Which thickness of a hydrogen-capped film with (001) faces gives Ge (P4_32_12) an ionisation energy of 5.603 eV, within 0.040 eV, is the question here, and calculations with HSE06@PBE in GPAW 26.7.0 settle it. We take the geometries from an earlier relaxation with PBE. Runs are available at 3.6, 5.3, 7.1 and 8.9 Å and at no other settings.

At 8.9 Å, the first calculation yields 5.377 eV.

Because the opening run already sits at the end of the range and falls short of the target, the search can only continue in one direction. The next run uses 5.3 Å and yields 5.597 eV. The value now falls within the tolerance, which ends the search after two runs.